Calculations with PET-MAD-S 1.6 in UPET 0.3.1 were used to find, among 9 crystals that contain yttrium, one whose transverse speed of sound is 1.871 km/s, within 0.090 km/s. One candidate was calculated at a time.

For each candidate, the mean atomic mass, which was known beforehand, is given in the following table.

```
candidate  structure  mean atomic mass (u)
YAl3Ga2N6         Cm                  32.8
Y3GaCdS7        P6_3                  56.1
YGaIn4N6          Cm                  58.5
LuYSe2F2        R-3m                  76.6
YInN2         P4/mmm                  57.9
YAlN2          P-4m2                  36.0
LuYCuOs        F-43m                 129.4
Cs2NaYCl6      Fm-3m                  59.0
Y2Sc2InN5       Immm                  45.3
```

The candidates were chosen with the help of earlier results for crystals that contain yttrium, in which a higher mean atomic mass mostly goes together with a lower transverse speed of sound.

First, YAlN2 was calculated, with a result of 3.123 km/s. The result exceeded the target, and Cs2NaYCl6, whose mean atomic mass was 59.0 u, was chosen for its higher mean atomic mass. It gave 1.995 km/s. Too high a result was obtained, and the next candidate, LuYSe2F2, was picked for its higher mean atomic mass of 76.6 u. Its result is 2.366 km/s. Against the rule of thumb, LuYSe2F2 took the result further from the target. Evidently the mean atomic mass is not the only thing that matters, and the search went on. To bring the result down, LuYCuOs was taken next, as its mean atomic mass of 129.4 u is higher. It gave 1.833 km/s. The target of 1.871 km/s is met within the tolerance, so this crystal is the one that was sought.